## Selecting one of the crystals that contain aluminium by its mean nearest-neighbour distance

A mean nearest-neighbour distance of 2.69 Å, within 0.03 Å, is sought among 12 crystals that contain aluminium. Candidates are calculated one after another with r2SCAN in the unnamed plane-wave code. The table below gives the known mean atomic mass of every candidate.

```
candidate,structure,mean atomic mass (u)
Al5InSb6,P3m1,81.7
AlInSbP,Pmm2,73.6
Ti2AlCu,P3m1,46.6
Al4NiMo,I4/mmm,43.8
LaY3Al4O12,Im-3m,35.3
LiAl3Ag2Te6,P31m,89.1
Y4AlGaN6,Cm,44.7
Al4Cu15,P4/mmm,55.8
Al3GaP2N2,I4/mmm,30.1
AlIn4N5,R3m,55.6
Al3SiC2,P6_3/mmc,22.2
NbMnAlCo,F-43m,58.4
```

In crystals that contain aluminium, the mean atomic mass and the mean nearest-neighbour distance mostly rise together, as earlier results show. Those with a higher mean atomic mass thus tend to have a larger mean nearest-neighbour distance. This guided the search.

The first calculation, for Al4NiMo, gives 2.56 Å. This lies below the target. A higher mean atomic mass is needed. AlIn4N5 has 55.6 u and gives 2.07 Å. The result for AlIn4N5 goes against the rule of thumb. It lies further from the target. Factors other than the mean atomic mass matter as well. The search goes on. Since the value lies below the target, we take LiAl3Ag2Te6, whose mean atomic mass is higher at 89.1 u. Its result is 2.76 Å. A straight line through the last two results puts the target at a mean atomic mass of about 85.7 u. Of the remaining candidates, Al5InSb6 comes nearest, with 81.7 u. It gives 2.69 Å. This crystal is the one sought. The search needed four runs in total.